This search looks for the biaxial strain in the (001) plane that gives GaP (zinc blende) an isotopically pure lattice thermal conductivity at 300 K of 99.90 W/(m K). The tolerance is 1.00 W/(m K). Each run uses PBEsol in VASP. Settings are fixed in advance. They are -1, 0, +1 and +2 %, and runs are possible at these only.

The search starts at −1 %. The result is 125.16 W/(m K).
No setting lies past the one used first. That first value was too high. The search can therefore move in one direction only. It moves to 0 %, which gives 117.08 W/(m K).
The last two runs define a straight line. It meets the target near +2.1 %. The run is made at +2 %, the nearest setting, and gives 99.93 W/(m K).
The target is met. The search ends here, after three runs.